### Tuning the density of CdO (rock salt) through the biaxial strain in the (001) plane

Question: at which biaxial strain in the (001) plane does the density of CdO (rock salt) reach 8.33 g/cm³, within 0.01 g/cm³? Calculations with PBEsol in GPAW 26.7.0 answer it. Settings are limited to -0.8, 0, +0.8 and +1.6 %.

The first run, at -0.8 %, gives 8.35 g/cm³. The current result is too high. This points to +0.8 %, because stretching a crystal usually lowers its density, and the run at +0.8 % gives 8.22 g/cm³.

The results at -0.8 % and +0.8 % bracket the target. The next run, at 0 %, gives 8.29 g/cm³. No setting meets the target 8.33 g/cm³. The neighbouring settings -0.8 % and 0 % bracket it without either result falling within tolerance, and -0.8 % comes closest with 8.35 g/cm³. Linear interpolation between them puts the target near -0.53 %.